### The biaxial strain in the (0001) plane at which ZnCd5Te6 (P31m) reaches a target in-plane stress

The in-plane stress of ZnCd5Te6 (P31m) is to be brought to -0.709 GPa, within 0.100 GPa, by adjusting the biaxial strain in the (0001) plane. Each setting is calculated with WC using SIESTA 5.4.2. Calculations are available only at the following settings: -2, -1, +1 and +2 %.

A first calculation at -2 % gives -1.524 GPa. It is known that more stretching needs more tensile stress. With the current value too low, the next run therefore uses +1 % and returns 0.758 GPa. Drawing a straight line through the last two results gives about -0.9 % for the target. The run is made at -1 %, the nearest available setting, and yields -0.757 GPa. This is within the tolerance, and the search ends after three runs.